# The thickness of a film with (010) faces at which AlGaInAs3 (Imm2) reaches the target ionisation energy

The task is to determine the thickness of a film with (010) faces that brings the ionisation energy of AlGaInAs3 (Imm2) to 5.11 eV ± 0.01 eV, by calculations with LDA in SIESTA 5.4.2. The structures used here are those obtained by relaxation with PBE. The accessible settings are limited to 4.2, 6.2, 8.3 and 10.4 Å.

The search begins at 6.2 Å, which gives 5.18 eV. This is too high, and one run does not show which direction to take. A second run at 8.3 Å gives 5.17 eV. The direction was right and the step too short. At 10.4 Å, further on, the value is 5.11 eV. This meets the tolerance. The search is complete.